## Searching crystals of space group I-42m for a target band gap

Which of 11 crystals of space group I-42m has a band gap of 1.5 eV, within 0.1 eV? I calculate the band gap with TPSS in VASP 6.6.1, one candidate at a time. Earlier calculations provide the volume per atom for each candidate, as follows.

| candidate | volume per atom (Å³) |
|---|---|
| CaTi2PbO6 | 11.81 |
| Zn3CdO4 | 13.14 |
| MgZn3O4 | 12.08 |
| SrCaTi2O6 | 11.73 |
| Mg2AlAgSe4 | 25.90 |
| GaIn3Se4 | 26.64 |
| Al2GaInSb4 | 31.10 |
| CaZn3O4 | 13.31 |
| BeCdPb2As4 | 27.08 |
| BeCdSn2As4 | 25.53 |
| Zr3HfO8 | 11.27 |

Among crystals of space group I-42m, those with a larger volume per atom have mostly shown a smaller band gap in earlier results. I relied on this when selecting candidates.

For GaIn3Se4, the first candidate, I get 0.0 eV. Too low, so next comes CaZn3O4 with a smaller volume per atom of 13.31 Å³, giving 1.5 eV. This is the crystal I was looking for.